For Sc2GeTe2Se2 (Pmm2), the biaxial strain in the (010) plane is varied until the density equals 4.990 g/cm³ within 0.008 g/cm³. Each run is a SevenNet-0 calculation in SevenNet. Only the settings -0.75, 0, +0.75 and +1.5 % can be run.

A first calculation at 0 % returns 5.088 g/cm³. Status: too high. Because stretching a crystal usually lowers its density, the search moves to +0.75 %, which yields 5.037 g/cm³. A straight line through the last two runs reaches the target at about +1.44 %. The nearest available setting is +1.5 %, which gives 4.987 g/cm³. This is within tolerance of the target, and the search ends.